Target effective electron mass 0.83 mₑ, tolerance 0.03 mₑ, among 14 crystals of three elements. Calculations one candidate at a time, LDA in GPAW. Earlier calculations give the following minimum direct gap for the candidates.

\begin{tabular}{lrr}
\hline
candidate & structure & minimum direct gap (eV) \\
\hline
PbZrO3 & P4mm & 2.546 \\
MgZnSe2 & P3m1 & 1.594 \\
In4AsP3 & I-42m & 0.350 \\
Zn6TeSe5 & R3 & 1.179 \\
Ga2HgSe4 & I-4 & 0.903 \\
NaLi5Cl6 & C2/m & 6.157 \\
NaLiS & P4/nmm & 3.192 \\
BeMoO4 & F-43m & 4.470 \\
NaSbO3 & R3c & 1.668 \\
MgGeN2 & Pna2\_1 & 3.022 \\
Al4AsP3 & P-43m & 1.134 \\
LiBiSe2 & R-3m & 0.799 \\
ZrHfO4 & Pmmn & 4.167 \\
AlGa3O6 & R3 & 3.572 \\
\hline
\end{tabular}

Guide for the search: in crystals of three elements, earlier results pair a larger minimum direct gap mostly with a larger effective electron mass.

First run on AlGa3O6: 0.28 mₑ. A larger minimum direct gap should raise the result. Candidate BeMoO4 (4.470 eV) gives 3.47 mₑ. Linear estimate from the last two results: minimum direct gap about 3.727 eV. Closest remaining candidate ZrHfO4 (4.167 eV) gives 0.83 mₑ. The target was 0.83 mₑ, and this crystal meets it. Search stopped after three runs.